**The in-plane stress of Na (bcc) as a function of the biaxial strain in the (110) plane**

At what biaxial strain in the (110) plane does the in-plane stress of Na (bcc) come to 0.09 GPa, within a tolerance of 0.01 GPa? This is settled by calculations at the rVV10 level in VASP. Calculations are, however, available only at -1, -0.5, +0.5 and +1 %, so the answer must be drawn from these settings alone.

We begin at +0.5 %, which gives 0.04 GPa. It is known that more stretching needs more tensile stress. As the result obtained so far is too low, the search moves accordingly to +1 %, where the value is 0.09 GPa. This falls within the tolerance, and the search concludes after two runs.